The task is to find, among 13 crystals that contain lithium, a crystal with a Debye temperature of 333 K, within 20 K. The Debye temperature is computed for one candidate after another, using MACE-MPA-0 in MACE.

We already know the volume per atom for every candidate from earlier calculations. They are collected in the following table.

| candidate | structure | volume per atom (Å³) |
|---|---|---|
| NaLiAl2O4 | Pc | 11.859 |
| Li2InCu | F-43m | 15.985 |
| BaLiCuO2 | Imma | 16.431 |
| LiNbO3 | cubic perovskite | 12.745 |
| Ca2LiTl | Heusler | 28.890 |
| LiCuO | Cmme | 12.991 |
| Li6NiCl8 | Fm-3m | 18.165 |
| Li5HfAs2N | P4/mmm | 14.658 |
| LiAgB2Se4 | I-4 | 18.835 |
| LiNbO3 | R3c | 11.183 |
| NaLi5MnCl8 | Immm | 19.681 |
| Li3Hg | Cu3Au type | 17.686 |
| Li4Mg4AsP3 | P-43m | 18.422 |

We can use a trend found in earlier results for crystals that contain lithium. In these crystals, the Debye temperature is mostly lower where the volume per atom is larger. That guides our choice. We start with Li4Mg4AsP3. The calculation gives 518 K. The last result lies above the target. We pick NaLi5MnCl8, since its volume per atom of 19.681 Å³ is larger. Its result is 334 K. That is close enough to 333 K. This crystal is our answer.